## Which share of Se replaced by S brings Se (P3_121) to the set Young's modulus

The question is at which share of Se replaced by S the Young's modulus of Se (P3_121) comes to 46.93 GPa, within 1.00 GPa. It is settled by PBE+D3(BJ) calculations run in VASP 6.6.1. Possible settings: 0, 16.7, 50, 83.3 and 100 % only.

Starting at 100 %: 23.41 GPa.

50 % comes next, because the first run, made at an extreme setting, gave too low a value and left settings on one side only. Result: 30.81 GPa.

Not far enough yet. The next run, further along at 16.7 %, gives 40.20 GPa.

The last step went the right way but not far enough, so the next run is at 0 %, further on. It gives 46.43 GPa.

Target reached within the tolerance after four runs, so no further runs are needed.